Our question is at what biaxial strain in the (11-20) plane the volume per atom of Co3Ni2Si10 (R-3m) reaches 12.262 Å³, allowing a tolerance of 0.030 Å³. To answer it, we run calculations with PET-OMat-S in UPET 0.3.1. Only -4.5, -3, -1.5 and 0 % are available as settings for the runs, and any answer must be chosen from among them.

To get started, we calculate at -3 % and obtain 12.499 Å³. With a value that is too high, we can use what physics tells us to pick the next setting. In this case stretching a crystal usually gives it more volume, which points toward -4.5 %, and that setting gives 12.271 Å³. The result lies within the tolerance, which means the search is finished. Reaching 12.262 Å³ took two runs.